We seek the biaxial strain in the (0001) plane at which MgZnO2 (P3m1) has a density of 4.045 g/cm³. A deviation of 0.004 g/cm³ is accepted. The density is calculated with PBE, using VASP. Calculations are available only at the following settings: 0, +1, +2 and +3 %.

At 0 %, the starting point, the value is 4.114 g/cm³.
The current value is too high. We recall that stretching a crystal usually lowers its density. This points to +2 % as the next setting, and the calculation gives 4.044 g/cm³.
The target of 4.045 g/cm³ is thus met. The search required two runs.